Among 13 crystals of space group I4/mcm, we seek one whose shear modulus equals 32.73 GPa within 4.00 GPa, evaluating the candidates one after another with PBEsol in VASP 6.6.1. The volume per atom of each candidate is known from earlier calculations and is listed in the following table.

| candidate | volume per atom (Å³) |
|---|---|
| Ta2Co | 15.050 |
| AlInTe2 | 28.911 |
| In2Co | 18.258 |
| CoMo2 | 13.603 |
| InTe | 30.617 |
| In2Ir | 19.662 |
| InAu2 | 20.355 |
| In2Rh | 19.549 |
| Hf2Si | 18.143 |
| Hf2Ga | 19.058 |
| AlTlSe2 | 25.263 |
| SrS2 | 23.109 |
| Ti2Fe | 14.381 |

Since earlier results for crystals of space group I4/mcm show a larger volume per atom mostly accompanying a lower shear modulus, the search among them relied on this tendency. The first calculation, for In2Ir, yields 45.67 GPa. To bring the result down, we choose a crystal with a larger volume per atom, InAu2 at 20.355 Å³, which gives 32.22 GPa. The search thus ends with this crystal as the one that was sought.